Which of the lanthanum-doped crystals meets a target change in volume per atom

Among 12 lanthanum-doped crystals, one with a change in volume per atom of 3.6 % within 0.2 % is the goal. We compute the change in volume per atom candidate by candidate with PET-OMat-S in UPET 0.3.1.

The table below collects the distance to the site's neighbours of every candidate, taken from earlier calculations.

| candidate | crystal structure | defect | mean distance to neighbours (Å) |
|---|---|---|---|
| ZrSiC2 | P6_3mc | La-doped, cell of 32 atoms | 2.3714 |
| HfO2 | P2_1/c | La-doped, cell of 24 atoms | 2.3886 |
| ThSc3As4 | Pm-3m | La-doped, cell of 32 atoms | 2.8593 |
| CaHf2PbO6 | Imm2 | La-doped, cell of 40 atoms | 2.4904 |
| SrPt2 | cubic Laves | La-doped, cell of 24 atoms | 3.2904 |
| CaClF | P6_3/mmc | La-doped, cell of 24 atoms | 2.3785 |
| YCo4B | P6/mmm | La-doped, cell of 36 atoms | 3.1617 |
| BaBiO3 | C2/m | La-doped, cell of 30 atoms | 2.4597 |
| Mg3Zn5O8 | Pm | La-doped, cell of 32 atoms | 2.2810 |
| BaO | rock salt | La-doped, cell of 32 atoms | 2.5375 |
| CaH2 | Pnma | La-doped, cell of 24 atoms | 2.4271 |
| Mg2ZrO4 | Imma | La-doped, cell of 28 atoms | 2.3436 |

The choice follows a trend from earlier results for lanthanum-doped crystals: those with a larger distance to the site's neighbours mostly have a smaller change in volume per atom.

We begin with La-doped BaBiO3 and obtain −0.1 %.

The value lies below the target, and La-doped Mg3Zn5O8, with a smaller distance to the site's neighbours of 2.2810 Å, comes next. The calculation yields 4.5 %.

A linear estimate calls for a distance to the site's neighbours of about 2.3160 Å. The nearest candidate still untried is La-doped Mg2ZrO4, at 2.3436 Å, and its result is 4.0 %.

The last two results, joined by a straight line, reach the target at a distance to the site's neighbours of about 2.3937 Å. Next comes La-doped HfO2, the closest left at 2.3886 Å, which gives 5.4 %.

Contrary to the rule of thumb, La-doped HfO2 takes the result further from the target. The distance to the site's neighbours evidently does not decide everything, and we continue. Since the value is too high, the search moves to La-doped CaH2, whose distance to the site's neighbours is larger at 2.4271 Å. Its result is 3.7 %.

This matches the target of 3.6 %, and the search stops after five runs.